Our aim was to tune the biaxial strain in the (100) plane until the in-plane stress of ZrHf3Si4S4 (I4mm) came within 0.400 GPa of 3.955 GPa. All runs were done in the unnamed plane-wave code with PBE. The runs were limited to -1.6, -0.8, +0.8 and +1.6 %, so no other settings were available to us.

The first run, at +0.8 %, gives 2.177 GPa.

Our current value is too low. From physics we expect that more stretching needs more tensile stress. Following that, we chose +1.6 %, and it gave 3.866 GPa.

We stopped here, since this result is within the tolerance. In total the search took two runs.